# The share of N replaced by As that gives InN (rock salt) a chosen lattice parameter a

The target is a lattice parameter a of 4.636 Å for InN (rock salt), within 0.050 Å. The setting to vary is share of N replaced by As. Each run uses PBEsol in VASP. The settings at which a calculation may be performed are restricted to 0, 25, 50, 75 and 100 %.

The search begins at 25 %. There the value is 4.973 Å.

The value is too high. With one run, the direction is open. A second run at 0 % yields 4.650 Å. The search ends at 0 %. The value there is 4.650 Å, which meets the target.